Finding a wanted band gap within crystals of four elements

The aim was to find which of 11 crystals of four elements had a band gap of 3.5 eV, within 0.1 eV. The band gap was calculated for one candidate at a time with G0W0@PBE in VASP 6.6.1. Before these calculations, the structures were relaxed with PBEsol.

Known values of the mean atomic mass for the candidates were as follows.

```
candidate	mean atomic mass (u)
MgZnSeS (I2_12_12_1)	50.18
NaLi2CuO2 (I4mm)	22.07
ZrHfTi2O8 (Cm)	41.12
AlGaIn2N4 (P-42m)	47.80
AlTlAsP (P3m1)	84.31
Li2BiSbO6 (R3)	44.06
Li2ScInO4 (I-4m2)	29.71
LaYGa2O6 (P4/mmm)	46.33
Zn2GeSnO6 (R3)	41.81
ScTaSi2O8 (I-4m2)	34.17
Li2ZrMoO6 (R3)	29.70
```

Earlier data on crystals of four elements linked a higher mean atomic mass with a smaller band gap in most cases. This relation, limited to crystals of four elements, directed the search.

The first candidate was ZrHfTi2O8, with a calculated band gap of 4.4 eV. Since the value exceeded the target, MgZnSeS was chosen for its higher mean atomic mass of 50.18 u. Its result was 3.5 eV. It matched 3.5 eV within the tolerance, which identified it as the crystal looked for. The search took two runs.